Using SevenNet at the SevenNet-0 level, we searched for the biaxial strain in the (010) plane giving SiC (Pmm2) a mean nearest-neighbour distance of 1.846 Å, within 0.001 Å. The settings open to us are limited to -1.2, 0, +1.2 and +2.4 %.

At -1.2 % the result is 1.829 Å. At this stage the value is too low. Given that stretching a crystal usually moves its atoms apart, the next setting is 0 %, at 1.835 Å.

A straight line through the last two runs reaches the target at about +2.2 %. The nearest available setting is +2.4 %, which gives 1.846 Å. That falls within the tolerance, which ends the search after three runs.